Finding the shear strain between [001] and [110] that gives Ta (bcc) its wanted Fermi velocity

We ask at which shear strain between [001] and [110] the Fermi velocity of Ta (bcc) reaches 6.10 ×10⁵ m/s, within 0.01 ×10⁵ m/s, and answer this with calculations using r2SCAN in VASP. Runs are available at 0, +1.12, +2.25 and +3.38 % and at no other settings.

At 0 %, the first calculation yields 6.12 ×10⁵ m/s.

With the first run at the edge of the range and its value too high, every remaining candidate lies on one side. The search turns to +2.25 % and obtains 6.06 ×10⁵ m/s.

The two most recent runs define a straight line that meets the target at about +0.8 %. The run at +1.12 %, the nearest available setting, gives 6.10 ×10⁵ m/s.

This meets the target of 6.10 ×10⁵ m/s within the tolerance, so no further runs are needed.